I looked for the biaxial strain in the (100) plane at which the minimum direct gap of ZrPtS4 (P2/m) reaches 2.126 eV, within 0.020 eV, by calculating it with PBE0@PBE in GPAW. All calculations used structures that had previously been relaxed with PBE+D3(BJ). Only -4.5, -3, -1.5 and 0 % can be used as settings.

At 0 %, the first calculation yields 2.413 eV. First run: an extreme setting, and the value is too high. There is nothing further out in that direction, so the search moves the other way. -3 % gives 2.122 eV. That is close enough to the target of 2.126 eV, and no further runs were needed.